## Crystals that contain zirconium: a search on minimum direct gap

Question: which of 9 crystals that contain zirconium has a minimum direct gap of 4.4 eV, within 0.1 eV? We calculate the minimum direct gap one candidate at a time, using rSCAN in Quantum ESPRESSO. The crystal structures were relaxed beforehand with PBEsol.

Each candidate comes with a known mean atomic mass, shown here.

```
candidate,structure,mean atomic mass (u)
BaSrZr2O6,P4/mmm,50
ZrHfSi2O8,Pm,38
ZrS2,P4_2/nmc,52
BaCaZr2O6,P4/mmm,46
ZrO2,fluorite,41
Li8ZrO6,R-3,16
Sr2ZrHfO6,Amm2,54
ZrTiSi2O8,Pm,27
ZrO2,P4_2/nmc,41
```

The choice is guided by earlier results for crystals that contain zirconium. They show that a higher mean atomic mass mostly comes with a smaller minimum direct gap. First up is ZrHfSi2O8, with a minimum direct gap of 5.6 eV. Above target. The next choice is BaSrZr2O6, with a higher mean atomic mass of 50 u. Its result is 4.1 eV. A straight line through the last two results puts the target at a mean atomic mass of about 48 u. Of the remaining candidates, BaCaZr2O6 comes nearest (46 u). It gives 4.2 eV. The result is below the target. The next candidate should have a lower mean atomic mass. We take ZrO2 (fluorite), whose mean atomic mass is 41 u, and get 4.4 eV. This crystal matches the target within the tolerance. The search is done.